Among 16 crystals of space group I-4m2, we look for one with a mean nearest-neighbour distance of 2.116 Å, to within 0.030 Å. Each candidate is calculated in turn with PET-OMAD-S, using UPET 0.3.1.

For every candidate we already have the mean atomic mass, and the table gives it.

```json
[
  {"candidate": "KNa3Cu4Mo4N8", "mean atomic mass (u)": 42.9},
  {"candidate": "BeHg2SeS2", "mean atomic mass (u)": 92.2},
  {"candidate": "Ti4CN", "mean atomic mass (u)": 36.2},
  {"candidate": "ScAl2Ga4AsN8", "mean atomic mass (u)": 35.3},
  {"candidate": "TiSnS4", "mean atomic mass (u)": 49.1},
  {"candidate": "GeSb2S4", "mean atomic mass (u)": 63.5},
  {"candidate": "ZnHg2SeS2", "mean atomic mass (u)": 101.6},
  {"candidate": "Zn2CdSe2S", "mean atomic mass (u)": 72.2},
  {"candidate": "La3Mo2N3O4", "mean atomic mass (u)": 59.6},
  {"candidate": "AlIn6Sb7", "mean atomic mass (u)": 112.0},
  {"candidate": "LuYV2O8", "mean atomic mass (u)": 41.1},
  {"candidate": "AlSb2As3", "mean atomic mass (u)": 82.5},
  {"candidate": "BaMgGa3", "mean atomic mass (u)": 74.2},
  {"candidate": "MgCd2Te2S", "mean atomic mass (u)": 89.4},
  {"candidate": "Al2Ga3P5", "mean atomic mass (u)": 41.8},
  {"candidate": "MgHg2S3", "mean atomic mass (u)": 86.9}
]
```

In earlier results for crystals of space group I-4m2, the mean atomic mass and the mean nearest-neighbour distance mostly rise together: a higher mean atomic mass tends to come with a larger mean nearest-neighbour distance. This informs which candidate we take. The search begins with BeHg2SeS2, whose mean nearest-neighbour distance turns out to be 2.371 Å. Since the value is too high, we pick a candidate with a lower mean atomic mass. That is Zn2CdSe2S, at 72.2 u, which yields 2.427 Å. The result for Zn2CdSe2S went against the rule of thumb, away from the target. This shows the mean atomic mass is not the whole story, and the search continues. We are above the target, so we move to a lower mean atomic mass and take TiSnS4 (49.1 u). The result is 2.423 Å. The result exceeds the target. Next comes ScAl2Ga4AsN8, with a lower mean atomic mass of 35.3 u, and it gives 1.942 Å. A straight line through the last two results puts the target at a mean atomic mass of about 40.3 u. Of the remaining candidates, LuYV2O8 comes nearest (41.1 u), and it gives 1.801 Å. Contrary to the rule of thumb, LuYV2O8 took us further from the target. The mean atomic mass alone does not decide the outcome, and we carry on. We are below the target, so we move to a higher mean atomic mass and take KNa3Cu4Mo4N8 (42.9 u). The result is 2.126 Å. This is the crystal we were looking for, and the search ends here.